We sought the biaxial strain in the (0001) plane at which the in-plane stress of BiSbTeSe2 (R3m) reaches -1.2 GPa to within 0.1 GPa, using PBE+D3(BJ) calculations in Quantum ESPRESSO 7.5. Runs are available at -1.5, -0.75, +0.75 and +1.5 % and at no other settings.

The search started at -0.75 %, where the value obtained was -0.6 GPa.

It is known that more stretching needs more tensile stress. With the current value too high, the search moved to -1.5 %, where the result was -1.2 GPa. The result is within the tolerance, and no further runs were needed. In total the search took two runs.